**Biaxial strain in the (001) plane and the strain normal to the plane of La3Ni2B2N3 (I4/mmm)**

At which biaxial strain in the (001) plane does the strain normal to the plane of La3Ni2B2N3 (I4/mmm) reach 2.5 %, within 0.2 %? This is answered by calculations with LDA in CP2K 2026.2. The setting can take only the values -2.4, -1.2, +1.2 and +2.4 %, and each run uses one of these.

At +2.4 %, the starting point, the result is −1.7 %. Result so far: too low. Physical basis for the next step: a crystal that is stretched in a plane usually gets thinner across it. Next setting: −1.2 %, giving 1.0 %. The last two results, joined by a straight line, meet the target at about −3.2 %. At −2.4 %, the available setting closest to this, the result is 2.4 %. The target is reached at −2.4 %, with 2.4 %, after three runs in total.